The question is at which biaxial strain in the (0001) plane the density of MgGeN2 (P3m1) reaches 4.140 g/cm³, within 0.020 g/cm³. We answer it with r2SCAN calculations in VASP. The settings we can actually compute are -3, -1.5, 0, +1.5 and +3 %, and no others.

Run one, at 0 %: 4.325 g/cm³. The value so far is too high. Since stretching a crystal usually lowers its density, the next setting to try is +1.5 %, and it gives 4.229 g/cm³. A linear estimate through the last two runs points to about +2.9 %. We run the nearest setting, +3 %, and obtain 4.139 g/cm³. This is close enough to 4.140 g/cm³, within the tolerance. The search ends after three runs.